# Reaching a target density in Cd8Te3Se5 (P3m1) by varying the biaxial strain in the (0001) plane

Goal: a density of 5.899 g/cm³ for Cd8Te3Se5 (P3m1), within 0.010 g/cm³, by choosing the biaxial strain in the (0001) plane. Method: Stillinger-Weber, run in LAMMPS. Runs are available only at -3, -2, -1 and 0 %.

The starting point is -2 %. There the value is 5.975 g/cm³.

At this point the value is too high. A known fact helps here: stretching a crystal usually lowers its density. It points the search toward 0 %. The value for 0 % is 5.813 g/cm³.

A linear estimate from the last two runs points to about -1.1 %. The closest setting we can use is -1 %. The result there is 5.893 g/cm³.

The target was 5.899 g/cm³. This result lies within the tolerance, so we stop after three runs.